At which pressure does the lattice parameter c of Al2InP3 (P3m1) reach 9.7636 Å, within 0.0100 Å? We answer this with GFN1-xTB calculations in tblite. Runs can be performed at 0, 2, 4, 6 and 8 GPa, but not at any intermediate setting.

At 0 GPa, the first result is 9.8461 Å.

The result so far is too high. Since pressure usually shortens the lattice parameters, we move to 2 GPa, which gives 9.7635 Å. This is within the tolerance, so the search ends here after two runs.